At which biaxial strain in the (001) plane does the in-plane stress of Sn4PbSe5 (I4/mmm) reach 0.9 GPa, within 0.2 GPa? We answer this with calculations using PET-MAD-S 1.6 in UPET 0.3.1. The available settings are -1.6, -0.8, +0.8 and +1.6 %. Values between them cannot be run.

Run 1 is at +1.6 % and gives 1.8 GPa. At this point the result is too high. It is known that more stretching needs more tensile stress. Applying this, the next setting is −0.8 %, and the run gives −1.1 GPa.

The linear estimate from the last two runs is about +0.86 %. At +0.8 %, the nearest available setting, the result is 1.0 GPa. The value is close enough to the target of 0.9 GPa, so no further run is needed.